Candidates are 12 crystals of space group Cm that contain phosphorus. Want volume per atom at 23.24 Å³, within 0.30 Å³. LDA in CP2K, one at a time.

Mean atomic mass is already known for every candidate. Listed below.

<table>
<tr><th>candidate</th><th>mean atomic mass (u)</th></tr>
<tr><td>AlGa3AsP3</td><td>50</td></tr>
<tr><td>AlIn3SbAsP2</td><td>79</td></tr>
<tr><td>AlGa2In2As3P2</td><td>68</td></tr>
<tr><td>AlGaIn3AsP4</td><td>64</td></tr>
<tr><td>Al5GaSb2P4</td><td>48</td></tr>
<tr><td>Al7InP4N4</td><td>30</td></tr>
<tr><td>Al2GaIn2P5</td><td>51</td></tr>
<tr><td>GaIn4BP6</td><td>60</td></tr>
<tr><td>AlIn3As2P2</td><td>73</td></tr>
<tr><td>AlGa2In3P6</td><td>58</td></tr>
<tr><td>Ag2PS4N</td><td>49</td></tr>
<tr><td>Cd2Si2P3I3</td><td>75</td></tr>
</table>

Among crystals of space group Cm that contain phosphorus, earlier results link a higher mean atomic mass to a larger volume per atom in most cases. The choice follows this. Al2GaIn2P5 first. Result: 21.74 Å³. This is below the target, so a crystal with a higher mean atomic mass is next: AlGa2In3P6, with 58 u. It gives 22.24 Å³. Linear estimate: mean atomic mass near 72 u. Nearest remaining candidate is AlIn3As2P2, at 73 u. Got 24.80 Å³. From the last two results, a straight line points to a mean atomic mass of about 64 u. Ran AlGaIn3AsP4 (64 u): 23.20 Å³. That matches the target of 23.24 Å³. This is the crystal we looked for.